## Looking through crystals of four elements for the target maximum zone-centre phonon frequency without LO shift

We go through 10 crystals of four elements one at a time, computing the maximum zone-centre phonon frequency without LO shift with PET-OMat-S in UPET, until one lands within 20 cm⁻¹ of 630 cm⁻¹.

Earlier calculations give the bulk modulus for each candidate, listed in the table below.

```
candidate            bulk modulus (GPa)
MnFe2Ni5Pd4 (Pmm2)               137.09
BaNbMnAs2 (I-4m2)                 55.63
Al3GaSb2As2 (P-4m2)               55.75
MgCd3Cu2O6 (P31m)                 96.58
CaTi2PbO6 (Pmm2)                  68.47
SrMnBiAs (I4/mmm)                 16.13
HfMoSiC (R3m)                    178.15
Co2NiRuSi8 (Pmmm)                154.38
Cu2GeTeS2 (Imm2)                  63.51
AlGa4InAs6 (P3m1)                 57.30
```

Earlier results for crystals of four elements show that those with a higher bulk modulus mostly have a higher maximum zone-centre phonon frequency without LO shift. This guides the choice of candidates. AlGa4InAs6 goes first, with a maximum zone-centre phonon frequency without LO shift of 349 cm⁻¹. Too low. We pick MnFe2Ni5Pd4 with a higher bulk modulus of 137.09 GPa and obtain 252 cm⁻¹. MnFe2Ni5Pd4 breaks the expected trend and moves the value away from the target. We note that the bulk modulus is not everything and continue. Since the value is too low, we try HfMoSiC, which has a higher bulk modulus (178.15 GPa). Result: 626 cm⁻¹. This crystal fits 630 cm⁻¹, so the search closes after three runs.